**Finding a target minimum direct gap among crystals of space group Fm-3m**

Which of 11 crystals of space group Fm-3m has a minimum direct gap of 10.1 eV, within 0.2 eV? The minimum direct gap is calculated with PBE0@PBE in GPAW, one candidate at a time. Structures used here were relaxed beforehand with PBE.

Already known for every candidate is its mean atomic mass, given here.

| candidate | mean atomic mass (u) |
|---|---|
| NaLaHf2O6 | 61.49 |
| Rb2SiF6 | 34.78 |
| K2SiF6 | 24.47 |
| Cs2NaBiF6 | 61.18 |
| Ba2SbPO6 | 52.34 |
| HfSnPb2O6 | 80.76 |
| K2NbSbO6 | 38.89 |
| Cs2PbCl6 | 76.19 |
| Ca2SbPO6 | 32.89 |
| Sr2SbPO6 | 42.40 |
| Rb2YAuCl6 | 66.95 |

Earlier results for crystals of space group Fm-3m show that those with a higher mean atomic mass mostly have a smaller minimum direct gap. This guides the choice. With HfSnPb2O6 as the starting point, the result is 4.7 eV. That is too low, so a crystal with a lower mean atomic mass is next: Rb2SiF6, whose mean atomic mass is 34.78 u. It gives 10.0 eV. This crystal is the one sought, matching 10.1 eV. The search ends after two runs.